### Screening crystals that contain sodium for a target shear modulus

Sought is the one among 12 crystals that contain sodium whose shear modulus equals 21.51 GPa within 3.00 GPa. Each candidate is calculated in turn with LDA using the unnamed plane-wave code.

Listed below is the volume per atom for each candidate, as found in earlier calculations.

| candidate | volume per atom (Å³) |
|---|---|
| Na2MgCd (P6_3/mmc) | 25.8 |
| Na2MgHg (P6_3/mmc) | 24.6 |
| Na2PdC2 (P-3m1) | 17.0 |
| NaTaNbCuO6 (R3) | 11.0 |
| Na2Li2Ta3NbO12 (R3) | 10.9 |
| KNaTaNbO6 (R3) | 12.1 |
| Na2TaNbO6 (P4/mmm) | 12.0 |
| Na2MgZn (P6_3/mmc) | 23.6 |
| KNaGa3 (I4/mmm) | 23.9 |
| Na2Li2TaNb3O12 (R3) | 10.9 |
| Na2BrCl (R-3m) | 22.3 |
| NaLiTaNbO6 (R3) | 10.9 |

In earlier results for crystals that contain sodium, those with a larger volume per atom were mostly the ones with a lower shear modulus. This is used to pick the next candidate.

1. The first candidate is NaLiTaNbO6, with a shear modulus of 75.76 GPa.
2. Since the result is too high, the next candidate has a larger volume per atom. Na2BrCl, with 22.3 Å³, gives 15.86 GPa.
3. Too low. Moving to a smaller volume per atom, the next choice is Na2PdC2 (17.0 Å³), which yields 23.40 GPa.

This is the crystal that was looked for, and the search ends here.